This section looks for an elastic constant C12 of 167.30 GPa, to within 5.00 GPa, among 13 crystals that contain lithium. The elastic constant C12 of each candidate is computed separately with MACE-MPA-0 in MACE 0.3.16. The following table gives each candidate with its mean nearest-neighbour distance, taken from earlier calculations.

```
candidate,structure,mean nearest-neighbour distance (Å)
NaLi2Pb,Heusler,3.0615
LiZnP,half-Heusler,2.4919
SrLiSn,P6_3/mmc,3.1315
LiMgPt4,P-6,2.7526
Li2Pd3Se8S,R-3m,2.5426
Cs2LiInI6,P4/mmm,3.1562
LiCuIr2O6,R3,1.9188
Li2ZnSnS4,I-4,2.3934
Li4TaNb2BiO12,R3,1.9779
LiCrRu2,Heusler,2.5188
LiGaAsI,R3m,2.5620
Li16Ta2P8O,R-3,2.3460
RbLiNb2O6,R3,2.0228
```

Among crystals that contain lithium, a larger mean nearest-neighbour distance has mostly gone with a lower elastic constant C12 in earlier results, and the search uses this as a guide.

For the first candidate, LiMgPt4, the elastic constant C12 comes out as 133.46 GPa. This is too low, so a crystal with a smaller mean nearest-neighbour distance is next: LiZnP, with a mean nearest-neighbour distance of 2.4919 Å. It gives 42.27 GPa. Against the rule of thumb, the value for LiZnP departs from the target. The mean nearest-neighbour distance is therefore only a partial guide, and the search continues. Being below the target, this calls for a smaller mean nearest-neighbour distance. LiCuIr2O6, at 1.9188 Å, gives 167.98 GPa. This crystal satisfies the tolerance and is the one looked for, and the search concludes after three runs.